## Effect of pressure on the minimum direct gap of Na3SbSe4 (I-43m)

The pressure at which Na3SbSe4 (I-43m) attains a minimum direct gap of 0.669 eV, within 0.010 eV, is sought through calculations with LDA in Elk 10.4.9. The calculations use structures relaxed earlier with PBEsol. Values exist only at 0, 1.5, 3, 4.5 and 6 GPa, with no intermediate settings.

The search starts at 0 GPa, with 0.765 eV. Since the result at the extreme setting was already too high, the search continues on the one remaining side with 3 GPa, which gives 0.602 eV.

A straight line through the last two runs reaches the target at about 1.8 GPa, and the nearest available setting, 1.5 GPa, gives 0.669 eV. This meets the target within the tolerance and concludes the search.